**Searching crystals of space group I4/mmm for a target density of states near the Fermi level**

The task is to find, among 12 crystals of space group I4/mmm, the one with a density of states near the Fermi level of 0.17 states/eV per atom within 0.02 states/eV per atom. Calculations with HSE06 in VASP 6.6.1 treat the candidates one by one. The crystal structures come from an earlier relaxation with a different method, r2SCAN. Below, the table shows the mean atomic mass of each candidate, available beforehand.

```
candidate  mean atomic mass (u)
Ba2IrO4                      76
Hf2NbC3                      81
Nb3Au2                      135
Ti2RuMo2                     78
NbAl3                        43
NbSi2                        50
V2Al                         43
P2SeO2                       35
NbNi3                        67
V2In                         72
Ta2Al3                       89
BaRh2B2                      73
```

Among crystals of space group I4/mmm, a higher mean atomic mass mostly goes with a higher density of states near the Fermi level, according to earlier results. The search uses this to choose candidates. The search starts with Nb3Au2, whose density of states near the Fermi level comes out at 0.49 states/eV per atom. Since the value lies above the target, the search picks Hf2NbC3, whose mean atomic mass of 81 u is lower. It gives 0.17 states/eV per atom. With this match, the search concludes after two runs.